**Selection of a crystal from crystals that contain lead by its mean nearest-neighbour distance**

Using PBEsol in VASP, we compute the mean nearest-neighbour distance of 10 crystals that contain lead one by one until a candidate reaches 2.90 Å within 0.04 Å. The following table gives the known mean atomic mass of each candidate.

```
candidate     structure  mean atomic mass (u)
BaSrNbPbO6         Pmmm                    62
SnPbTeSe         P4/nmm                   133
Si4Ge4PbC           R3m                    62
Cs4Pb4BrCl11         Pm                    92
Si3PbC4            Amm2                    42
HgPb3Te4            R3m                   167
Pb3As2O8             C2                    69
Al2PbS4            Cccm                    56
Li2CdPb         Heusler                    83
Mg5PbTe2Se4          Cm                    75
```

In earlier results for crystals that contain lead, crystals with a higher mean atomic mass mostly show a larger mean nearest-neighbour distance. The search relies on this trend.

For SnPbTeSe, the first candidate, the calculation gives 3.00 Å.

Since the result is too high, the next candidate has a lower mean atomic mass. Cs4Pb4BrCl11 (92 u) gives 2.95 Å.

A straight line through the last two results puts the target at a mean atomic mass of about 51 u. Of the remaining candidates, Al2PbS4 comes closest (56 u) and gives 2.37 Å.

From a straight line through the two most recent results, the target corresponds to a mean atomic mass of about 89 u. The closest remaining crystal is Li2CdPb (83 u), with a result of 2.92 Å.

This crystal is therefore the one we look for, and the search ends.